Which of 10 crystals of space group I4_1/amd has a density of 17.654 g/cm³, within 0.500 g/cm³? You calculate the density for one candidate at a time with PBEsol in the unnamed plane-wave code.

The table gives the mean atomic mass, already known, for every candidate.

```
candidate,mean atomic mass (u)
K,39.10
Hf,178.49
HfSiO4,45.10
SnO2,50.24
Rb,85.47
Cu,63.55
Al,26.98
Cr,52.00
W,183.84
LaSi2,65.03
```

Past results for crystals of space group I4_1/amd guide the search. In these crystals a higher mean atomic mass mostly means a higher density. For Rb, the first candidate, you obtain 1.583 g/cm³. To raise the value, you take W, with a higher mean atomic mass (183.84 u), and obtain 17.897 g/cm³. The value is close enough to 17.654 g/cm³, so this crystal is the answer.